Calculations with rev-vdW-DF2 in Quantum ESPRESSO 7.5 are used to find a pressure for GaBPN (P3m1). At that setting, the density should equal 4.09 g/cm³ within 0.02 g/cm³. Only the settings 0, 2, 4 and 6 GPa can be computed. Values between them are not available.

A first calculation at 0 GPa yields 3.92 g/cm³.

So far the result is too low. It is known that pressure raises the density. The search therefore moves to 4 GPa. The value there is 4.21 g/cm³.

A straight line through the last two runs reaches the target at about 2.3 GPa. The nearest available setting is 2 GPa. It gives 4.09 g/cm³.

The target of 4.09 g/cm³ is thus met. The search required three runs.

For reference, the runs are listed below in the order in which they were made.

| pressure (GPa) | density (g/cm³) |
|---|---|
| 0 | 3.92 |
| 4 | 4.21 |
| 2 | 4.09 |